### Picking a crystal by its shear modulus: a look at crystals that contain aluminium

Among 11 crystals that contain aluminium, we calculate the shear modulus of one candidate at a time with SevenNet-l3i5 in SevenNet, looking for one within 2.0 GPa of 40.4 GPa.

Previous calculations provide a starting point: the mean nearest-neighbour distance of each candidate, shown here.

| candidate | mean nearest-neighbour distance (Å) |
|---|---|
| Al2RuBiO6 (R3) | 1.9524 |
| AlSb (zinc blende) | 2.7008 |
| Mn6AlIn (Pm-3) | 2.2884 |
| CrAlMo (I4mm) | 2.6055 |
| Al2AgAuO4 (C2/m) | 1.9815 |
| Na6ZnAl2 (C2/m) | 2.9522 |
| Al8AsP7 (P3m1) | 2.3843 |
| MgSc3ZnAlO8 (R3m) | 2.0063 |
| AlGaIn2O6 (P-6m2) | 1.9839 |
| La2ScAlO6 (R3) | 2.0685 |
| CsAlSiO4 (Pnc2) | 1.8436 |

Earlier results for crystals that contain aluminium offer a useful guide: those with a larger mean nearest-neighbour distance mostly have a lower shear modulus.

Na6ZnAl2 goes first, and its shear modulus comes out at 6.7 GPa. The value lies below the target. A crystal with a smaller mean nearest-neighbour distance should help, so Al8AsP7 (2.3843 Å) is next, giving 39.6 GPa. That settles it: this crystal is the one we were after.